# Determination of the biaxial strain in the (001) plane that gives SnPbO3 (I4/mcm) a prescribed in-plane stress

Calculations with PET-MAD-S 1.6 in UPET 0.3.1 are used to find the biaxial strain in the (001) plane at which the in-plane stress of SnPbO3 (I4/mcm) comes to 3.4 GPa, allowing a deviation of 0.4 GPa. The available settings are restricted to -1.5, -0.75, +0.75 and +1.5 %, and no intermediate values can be computed.

Starting at −0.75 %, one obtains −1.9 GPa. The next run uses +1.5 % and gives 3.6 GPa. This setting was chosen because the value so far was too low, and more stretching needs more tensile stress. This value lies within the tolerance, so no further runs are needed.